**Adjustment of biaxial strain in the (001) plane to reach a set volume per atom for MgSiGeSnN4 (Cm)**

This search determined the biaxial strain in the (001) plane at which the volume per atom of MgSiGeSnN4 (Cm) equalled 12.48 Å³ within 0.03 Å³, using r2SCAN in VASP 6.6.1. Calculations could be carried out only at -1, 0, +1 and +2 %.

Starting at 0 %, the calculation returned 12.64 Å³. It was known that stretching a crystal usually gives it more volume. As the value was too high, -1 % was chosen next, and it gave 12.46 Å³. This met the tolerance, and the search stopped after two runs.